At which biaxial strain in the (0001) plane does the mean nearest-neighbour distance of Li2BrCl (P3m1) reach 2.398 Å, within 0.001 Å? Calculations with PET-MAD-S 1.6 in UPET 0.3.1 should answer this. The available settings are -1, 0, +1 and +2 %, and no others.

The search begins at 0 %, with a result of 2.404 Å.

We are too high at the moment. Since stretching a crystal usually moves its atoms apart, -1 % is the sensible next step. It comes out at 2.398 Å. That matches 2.398 Å within the tolerance, so no more runs are needed.